### A crystal with a target electron affinity from a set of films that contain tellurium

The aim is to find which of 13 films that contain tellurium has an electron affinity of 4.653 eV, within 0.050 eV. The electron affinity is calculated with PBEsol in GPAW, one candidate at a time. The calculations use structures relaxed with PBE. From earlier calculations, the candidates have the following band gaps.

```
candidate             crystal structure                    film  band gap (eV)
Cd4Te3Se(010)                        Cm                  11.5 Å          1.296
Be2Cd2TeS3(11-20)                  P3m1                   5.9 Å          1.901
AgInTe2(100)                    P-42_1m                  11.0 Å          0.398
MgCd3Te2Se2(11-20)                 P3m1                   4.5 Å          2.504
Zn3Te2S(010)                         Cm                  18.9 Å          1.084
ZnCdTe2(11-20)                      R3m                   4.5 Å          2.280
MgTe(10-10)                    wurtzite                  16.0 Å          2.268
Sc2GeTe4(100)                     I-4m2                   5.9 Å          0.901
InCuTe2(110)                      I-42d                   8.9 Å          0.684
Zn2Cd2Hg2Te3Se3(010)                  –  9 Å, Se at the surface          0.849
GeSnTeSe(11-20)                     R3m                  19.1 Å          0.477
CdSnTe3(11-20)                      R3m                   4.4 Å          1.066
Cd3Hg3Te2Se4(11-20)                   –  7 Å, Se at the surface          0.774
```

For films that contain tellurium, earlier results show that a larger band gap mostly goes with a smaller electron affinity, and the choice of candidates follows this. MgCd3Te2Se2(11-20) comes first and gives 3.306 eV. This is too low, so a crystal with a smaller band gap is next: GeSnTeSe(11-20), at 0.477 eV. It gives 4.223 eV. Since the value falls short of the target, AgInTe2(100) follows, with a smaller band gap (0.398 eV) and a result of 4.667 eV. This crystal satisfies the target within tolerance and is the one sought.